Among 14 films with (110) faces, one with an electron affinity of 2.4 eV (tolerance 0.2 eV) is sought. The electron affinity is calculated candidate by candidate using LDA in Quantum ESPRESSO 7.5. Structural relaxation was carried out separately, with PBEsol, before these values were calculated.

For reference, the table below lists the band gap of every candidate from previous calculations.

```
candidate          crystal structure                    film  band gap (eV)
Ti3Sn3Se2S10(110)                  –  8 Å, Se at the surface            0.5
SiGeO4(110)                   I4_1md                   6.5 Å            3.0
NaBr(110)                  rock salt                  12.6 Å            3.4
In2Se3(110)                     Imm2                  11.6 Å            1.1
CsCl(110)                  rock salt                   9.8 Å            4.2
ZnS(110)                           –  10 Å, S at the surface            2.3
NaSi2N3(110)                  Cmc2_1                  14.3 Å            3.2
Si(110)                      diamond        15.4 Å, H-capped            0.8
MgZnO2(110)                   P4/mmm                  10.6 Å            1.3
In2AsP(110)                        –   9 Å, P at the surface            0.8
LiI(110)                   rock salt                   8.4 Å            3.6
PbTe(110)                  rock salt                   9.1 Å            0.8
Zn5S3O2(110)                       –  10 Å, O at the surface            1.1
TiO2(110)                     rutile                   9.7 Å            1.4
```

In earlier results for films with (110) faces, those with a larger band gap have mostly had a smaller electron affinity. This trend, which holds for films with (110) faces, is used to guide the choice.

ZnS(110) is tried first and gives 3.9 eV. Since this lies above the target, the next candidate is LiI(110), with a larger band gap of 3.6 eV. It gives 2.4 eV. With this result the crystal sought has been found, and the search ends.